## A search over crystals that contain hafnium for a target density

The goal is a density of 11.09 g/cm³, within 0.30 g/cm³. The candidates are 13 crystals that contain hafnium. We compute them one by one using MACE-MPA-0 in MACE 0.3.16.

For each candidate, the mean atomic mass is already known. Here it is:

```
candidate   structure  mean atomic mass (u)
Hf2TaGeO8        Pmm2                    62
Hf6NbVN8         P2/m                    83
Sr3HfNb2O9       Cmmm                    51
Ba3Hf2TiO9     P4/mmm                    64
Hf5InN6          C2/m                    91
HfTiNb2Si4        R3m                    66
HfW4CN4           R3m                    98
HfNbGe2O6      P4/mmm                    51
Zr2HfCN2         P3m1                    67
HfMn2        P6_3/mmc                    96
Hf3Nb2MoN6      P-3m1                    75
HfTiSn2O8         P-1                    49
Hf2N             Pnnm                   124
```

We can lean on earlier results for crystals that contain hafnium. In those, the density is mostly higher where the mean atomic mass is higher. So we pick candidates with that in mind.

Take Hf2N first. It gives 13.31 g/cm³. Above target. We go to HfMn2, with its lower mean atomic mass of 96 u, and get 11.24 g/cm³. That is close enough to the target. This crystal is the one, and it took two runs to find.